Using MACE-MPA-0 in MACE, I compute the density of one candidate after another among 11 crystals of two elements until one is at 1.91 g/cm³ to within 0.30 g/cm³. For each candidate I already have the mean atomic mass:

\begin{tabular}{lrr}
\hline
candidate & structure & mean atomic mass (u) \\
\hline
InSn3 & Cu3Au type & 118 \\
InTl & Imma & 160 \\
Ru2B3 & P6\_3/mmc & 47 \\
CoRu3 & C2/m & 91 \\
W4Mo & R-3m & 166 \\
Mg2Si & antifluorite & 26 \\
MgTa & CsCl type & 103 \\
Cr3Se4 & C2/m & 67 \\
HfGe2 & Cmcm & 108 \\
LaP & NiAs type & 85 \\
Lu2S3 & R-3c & 89 \\
\hline
\end{tabular}

Previous results for crystals of two elements link a higher mean atomic mass with a higher density in most cases, and I choose the next candidate with that in mind.

Starting with W4Mo, I get a density of 17.31 g/cm³. That is too high, so next is a crystal with a lower mean atomic mass: Mg2Si, at 26 u. It gives 2.00 g/cm³. That matches 1.91 g/cm³ within tolerance, so I have my crystal.